Which of 13 crystals of space group I-4m2 has a volume per atom of 12.90 Å³, within 0.80 Å³? To answer this, the volume per atom is calculated for one candidate at a time with SevenNet-l3i5 in SevenNet 0.13.0.

Listed below is the mean atomic mass of each candidate, known before the search.

```
candidate   mean atomic mass (u)
ZnCd2Se3                   87.85
Ga4InAs5                   76.83
HfTi2GeO8                  39.57
Zn4CdSe5                   76.88
BaAgRhAs2                  99.59
ZnCd2Te3                  112.17
SiSn                       73.40
YSc2Ga2N5                  38.83
Sc2GeS4                    41.54
CeGa3Pt                   108.87
ZnHg2Te2Se                133.46
ZnCd2S3                    64.40
Sc2AlGa2N5                 32.64
```

Previous results show a trend within crystals of space group I-4m2: a higher mean atomic mass mostly goes with a larger volume per atom. The search uses this to choose.

First in line is Ga4InAs5. Its calculated volume per atom is 24.93 Å³. The value is above the target. Moving to a lower mean atomic mass, the search turns to Sc2AlGa2N5 (32.64 u), which gives 12.70 Å³. That crystal meets the target of 12.90 Å³, and the search stops here.